Which biaxial strain in the (001) plane sets the density of Si3Ge2SnN8 (Pm) to a given value

For Si3Ge2SnN8 (Pm), I searched for the biaxial strain in the (001) plane that gives a density of 4.404 g/cm³ within 0.008 g/cm³, using PBEsol in VASP. There are no runs outside 0, +1.2, +2.4 and +3.6 %, so intermediate settings cannot be checked.

At 0 % the result is 4.562 g/cm³. The value so far is too high. Since stretching a crystal usually lowers its density, the next setting to try is +2.4 %, which gives 4.455 g/cm³. From a linear estimate the target lies at about +3.5 %, so next is +3.6 %, the closest available. It gives 4.403 g/cm³. So +3.6 % is the answer, giving 4.403 g/cm³ against a target of 4.404 g/cm³, after three runs.